## Finding the biaxial strain in the (001) plane for a target volume per atom in GeSn (I2_12_12_1)

This search concerns GeSn (I2_12_12_1) and its volume per atom. The target is 27.618 Å³, with a tolerance of 0.030 Å³. The setting to vary is the biaxial strain in the (001) plane, and the runs use GFN1-xTB in tblite. The only settings that can be computed are -2.4, -1.6, -0.8 and 0 %.

The search starts at 0 %. The result is 28.161 Å³.

The current value is too high. From physics, stretching a crystal usually gives it more volume. The search therefore moves to −0.8 %. This run gives 27.984 Å³.

The last two runs define a straight line. That line meets the target at about −2.45 %. The next run is at the nearest available setting, −2.4 %, and gives 27.614 Å³.

This value is close enough to 27.618 Å³. The search ends after three runs.